The aim is to find which of 10 films with (001) faces that contain oxygen has an electron affinity of 3.57 eV, to within 0.09 eV. The electron affinity is calculated for one candidate at a time with LDA in GPAW. Each structure had already been relaxed with PBE, and these calculations were performed on the resulting geometries.

The band gap of each candidate is known from earlier calculations and is listed below.

| candidate | crystal structure | film | band gap (eV) |
|---|---|---|---|
| MgTi2O5(001) | Cmcm | 10.1 Å | 2.0 |
| YNbO4(001) | P2/c | 8.0 Å | 3.3 |
| Li2SO4(001) | P2_1/c | 8.0 Å | 5.7 |
| GeO2(001) | Pa-3 | 9.5 Å | 1.8 |
| MgTa2O6(001) | P4_2/mnm | 18.5 Å | 2.7 |
| SiO2(001) | P4_12_12 | 12.4 Å | 3.6 |
| SnO2(001) | rutile | 8.1 Å | 0.2 |
| MgGeO3(001) | C2/c | 10.3 Å | 2.1 |
| ZnWO4(001) | P2/c | 10.0 Å | 3.1 |
| Si2SnO6(001) | C2/c | 5.1 Å | 1.7 |

Among films with (001) faces that contain oxygen, a larger band gap has mostly gone with a smaller electron affinity in earlier results. This trend is used to choose which candidate to try. ZnWO4(001) is taken first, and its electron affinity is 4.97 eV. The result lies above the target. The next choice, Li2SO4(001), has a larger band gap of 5.7 eV and gives 1.59 eV. Linear estimate from the last two results: band gap about 4.2 eV. Closest remaining candidate: SiO2(001), at 3.6 eV. Result: 4.78 eV. The search ends without a match. Judging by the results so far and the rule used to guide the search, the sought crystal should have a band gap between 3.6 eV and 5.7 eV, yet none of the untried candidates falls within that range. The closest result was that of SiO2(001), at 4.78 eV.